## Dependence of the lattice parameter c of Li3Al2 (R-3m) on the share of Al replaced by Zn

Calculations with PBEsol, performed in VASP 6.6.1, are used to find the share of Al replaced by Zn at which Li3Al2 (R-3m) has a lattice parameter c of 13.956 Å, allowing a deviation of 0.006 Å. Calculations are available only at the settings 0, 7.14, 12.5 and 25 %.

The initial run is made at 12.5 % and gives 13.920 Å. A second point is needed, as the value is too low but one run cannot show which way to go. At 25 %, the result is 13.895 Å.

Because the last step increased the distance to the target, the direction is reversed, and the run at 0 % gives 14.011 Å. The target lies between the results at 0 % and 12.5 %, so the next run is made at 7.14 %, between the two. It gives 13.956 Å. Since this value is within the tolerance of the target value, no further runs are needed.